Suppose we need a crystal with an ionisation energy of 5.34 eV, within 0.10 eV, from a set of 16 sheets that contain molybdenum. Calculations with rev-vdW-DF2 in VASP are done for one candidate after another. The table below lists the band gap of each candidate, taken from earlier calculations.

| candidate | form | band gap (eV) |
|---|---|---|
| MoTe2 | turned 180°, Te over Te | 1.097 |
| Hg2MoO4 | 2 layers | 1.990 |
| WMoSe4 | single layer | 1.507 |
| W2MoS6 | single layer | 1.747 |
| CdMoTeO6 | single layer | 3.210 |
| MoSnO5 | single layer | 2.472 |
| WMoS4 | single layer | 1.769 |
| WMoTe2Se2 | single layer | 1.278 |
| WMoBr4O4 | single layer | 0.975 |
| WMo2Se6 | single layer | 1.518 |
| MoSiH4N2 | 2 layers | 1.730 |
| MoSe2 | turned 180°, Se over a hollow | 1.235 |
| MoO3 | 2 layers | 1.687 |
| WMoTe4 | 3 layers | 0.890 |
| MoS2 | 3 layers | 1.085 |
| WMoTeSe3 | 2 layers | 0.932 |

Earlier results help here. Among sheets that contain molybdenum, those whose band gap is larger mostly have an ionisation energy that is higher, and this guides the choice.

A first calculation for WMo2Se6 yields an ionisation energy of 5.47 eV. Being above the target, this points to a smaller band gap, so we try WMoSe4 at 1.507 eV. It yields 5.44 eV. With 5.44 eV, WMoSe4 reaches the target of 5.34 eV, and we stop after two runs.